## Finding a crystal with a wanted volume per atom among crystals that contain oxygen

We want to find, among 11 crystals that contain oxygen, one with a volume per atom of 18.5 Å³ give or take 0.6 Å³. Each candidate is calculated in turn using VASP 6.6.1 with vdW-DF. Each candidate's mean atomic mass is available from the outset and is listed below.

| candidate | structure | mean atomic mass (u) |
|---|---|---|
| BPO4 | I-4 | 17.6 |
| TiO2 | P4_2/mnm | 26.6 |
| Al2O3 | R-3c | 20.4 |
| Ca3PbO | Pm-3m | 68.7 |
| NiO | rock salt | 37.3 |
| BaO2 | I4/mmm | 56.4 |
| Cu2O | Pn-3m | 47.7 |
| TiO | WC type | 31.9 |
| MgO2 | Pa-3 | 18.8 |
| CdO | rock salt | 64.2 |
| Sr3SnO | Pm-3m | 79.5 |

In earlier results for crystals that contain oxygen, the volume per atom was mostly larger where the mean atomic mass was higher. We use that to pick the next candidate.

1. The first candidate is Sr3SnO, and its volume per atom comes out at 28.6 Å³.
2. We need to come down, so we try Cu2O, whose mean atomic mass of 47.7 u is lower. The calculation gives 14.1 Å³.
3. From the last two results, a linear estimate gives a mean atomic mass of about 57.3 u. BaO2, at 56.4 u, is the closest remaining candidate, and the calculation gives 18.1 Å³.

That matches 18.5 Å³ within the tolerance, so this crystal is the one, found after three runs.